### The volume per atom of BaCaTi2O6 (Fm-3m) versus the biaxial strain in the (111) plane, and where it meets the target

To find the biaxial strain in the (111) plane at which the volume per atom of BaCaTi2O6 (Fm-3m) comes to 11.881 Å³ (within 0.020 Å³), I ran PBEsol calculations in Quantum ESPRESSO. As for the grid, it covers -1.5, -0.75, 0, +0.75 and +1.5 % and nothing in between, since no other settings could be run.

I began at 0 % and got 12.010 Å³. So far the result is too high, and stretching a crystal usually gives it more volume. That points to -0.75 %, and running it gave 11.889 Å³. Close enough: the result is within tolerance, and two runs were needed in total.